## Finding a wanted bulk modulus among crystals that contain titanium

The aim is to find, among 13 crystals that contain titanium, a crystal whose bulk modulus is 179.9 GPa within 6.0 GPa. We use PET-OMat-S in UPET 0.3.1 and calculate one candidate at a time. For each candidate the formation energy is already known from earlier calculations:

| candidate | structure | formation energy (eV/atom) |
|---|---|---|
| TiNbCu3 | I4mm | 0.0210 |
| TiWSiC | Pmm2 | -0.1759 |
| Ti3CrN4 | P-6m2 | -1.2422 |
| Ti2Si3C5 | P3m1 | -0.1660 |
| TiNi2WSi4 | P2/m | -0.3279 |
| TiSn3Te4S4 | R3m | -0.4141 |
| TiCuAg | P3m1 | 0.0920 |
| ZrHf2TiN4 | P2/m | -1.7852 |
| Hf2TiNbN4 | Pmmm | -1.5871 |
| HfTi2NbN4 | C2/m | -1.5847 |
| Zr4TiN5 | R-3m | -1.7835 |
| TiNbCo4 | R3m | -0.2345 |
| TiMoSe2 | P-3m1 | -0.5121 |

For crystals that contain titanium, earlier results suggest that as the formation energy rises, the bulk modulus tends to fall. That helps in choosing which candidate to try.

For TiWSiC, the first candidate, the bulk modulus is 191.1 GPa. This is too high, so we go to a crystal with a higher formation energy: Ti2Si3C5, whose formation energy is -0.1660 eV/atom. It gives 181.2 GPa. With 181.2 GPa, Ti2Si3C5 meets the target of 179.9 GPa, after two runs.